Pressure required for a target mean nearest-neighbour distance of Zr3MoN4 (Cmmm)

Calculations with r2SCAN in the unnamed plane-wave code determine the pressure at which the mean nearest-neighbour distance of Zr3MoN4 (Cmmm) comes to 2.2419 Å, within 0.0010 Å. Calculations are available only at 0, 3, 6 and 12 GPa.

Starting at 3 GPa gives 2.2355 Å. With the value too low and given that pressure usually brings the atoms closer together, the next run uses 0 GPa. It gives 2.2424 Å. This meets the target within the tolerance, and no further runs are needed. Exactly 2.2419 Å lies at about 0.22 GPa, by interpolation between runs.